# Which of the crystals that contain arsenic has the wanted band gap

Task: among 10 crystals that contain arsenic, find one with a band gap of 1.758 eV, within 0.070 eV. The band gap is calculated one candidate at a time with SCAN in GPAW. The crystal structures were relaxed beforehand with r2SCAN. For all candidates, the mean atomic mass is available beforehand:

\begin{tabular}{lrr}
\hline
candidate & structure & mean atomic mass (u) \\
\hline
Al3GaIn2As3P3 & Cm & 58.2 \\
Ga3InSb2As2 & Amm2 & 89.7 \\
Co2Pd2BiSbAs2 & Pmm2 & 101.4 \\
Al5InAs5P & Pm & 54.6 \\
SrIn2As2 & P6\_3/mmc & 93.4 \\
NbAs & I4\_1md & 83.9 \\
GaAlAs2 & P-4m2 & 61.6 \\
Al3As2P & Cm & 43.6 \\
GaInSbAs & R3m & 95.3 \\
Ga3In3As5P & Pmm2 & 79.9 \\
\hline
\end{tabular}

The choice rests on earlier results for crystals that contain arsenic. There, the band gap is mostly smaller where the mean atomic mass is higher. Ga3In3As5P comes first, with a band gap of 0.284 eV. The last result is below the target, so the search moves to a lower mean atomic mass. Al3As2P, with 43.6 u, gives 1.725 eV. This is the crystal that was looked for.